**Which of the crystals of space group P1 has the density we are after**

To find which of 8 crystals of space group P1 reaches a density of 3.10 g/cm³ (within 0.20 g/cm³), I calculated candidates one after the other using PBEsol in VASP. Below is the mean atomic mass of each candidate, which was known beforehand.

```
candidate	mean atomic mass (u)
Al4In2WO12	37.55
Al3Ga5Te2Se2S4	60.68
NaLi3VInO6	25.46
Al5Ga3In4As6P6	59.95
Cu2Au3Sn	139.45
Si2SnS5O	39.02
Re2MoSe4	112.04
AlGaIn2Te6	109.19
```

To choose, I relied on what earlier results show for crystals of space group P1: where the mean atomic mass is higher, the density is mostly higher too.

The first candidate was Re2MoSe4, and its density came out as 8.99 g/cm³.

Too high, so I picked Si2SnS5O, whose mean atomic mass of 39.02 u is lower. Its result was 2.97 g/cm³.

Since this is within the tolerance, this crystal is the answer, found after two runs.